This page records a search for the strain along [0001] under uniaxial stress that gives BaAlSiH (P3m1) a band gap of 1.52 eV, within 0.01 eV. All runs were made with GLLB-SC in GPAW. The crystal structures had been relaxed with PBEsol before these calculations. Runs may be carried out at -2.4, -1.6, -0.8 and 0 %, and at no other settings.

A starting run at 0 % yields 1.62 eV. Too high a value was returned by the first run, made at an extreme setting. This left settings on a single side, of which −0.8 % was taken next. It gave 1.59 eV. The last two runs are joined by a straight line, which meets the target at about −2.67 %. The nearest setting, −2.4 %, gives 1.52 eV. With this, the target of 1.52 eV is met within the tolerance, and the search is ended.